At which biaxial strain in the (0001) plane does the density of AlAuAsI (R3m) come to 6.39 g/cm³, within 0.01 g/cm³? This is determined from PET-MAD-S 1.6 calculations carried out in UPET 0.3.1. The set of settings at which runs are possible is limited to -0.8, 0, +0.8 and +1.6 %.

A first calculation at -0.8 % gives 6.47 g/cm³. The current value is too high. It is known that stretching a crystal usually lowers its density. The search therefore moves to 0 %, which yields 6.40 g/cm³. This meets the target: at 0 % the value is 6.40 g/cm³, after two runs in total.